Target: minimum direct gap of 6.79 eV, tolerance 0.20 eV. Candidates: 9 crystals of space group C2/m. Method: HSE06@PBE. Program: GPAW. Calculations are made one candidate at a time. The crystal structures were relaxed beforehand with PBEsol. Candidates and their known mean atomic mass:

```
candidate	mean atomic mass (u)
Bi4PIO4	105.78
YGaO3	41.33
Lu2Si2O7	47.10
AgPS3	47.00
In4GeO8	50.76
SnPb3Te2Se2	144.18
AlIn3N4	53.43
HfSi2GeO8	36.27
Li4BrCl3	26.75
```

For crystals of space group C2/m, earlier results indicate that mean atomic mass and minimum direct gap mostly move in opposite directions: a higher mean atomic mass goes with a smaller minimum direct gap. This relation is used to select candidates.

1. The first candidate is SnPb3Te2Se2. Its minimum direct gap is 0.50 eV.
2. The value is too low. HfSi2GeO8, with its lower mean atomic mass of 36.27 u, is calculated next and yields 5.20 eV.
3. To raise the result, Li4BrCl3 is chosen, whose mean atomic mass is lower (26.75 u). Its value is 6.84 eV.

The result agrees with the target of 6.79 eV within the tolerance. This crystal is therefore the one sought, found after three runs.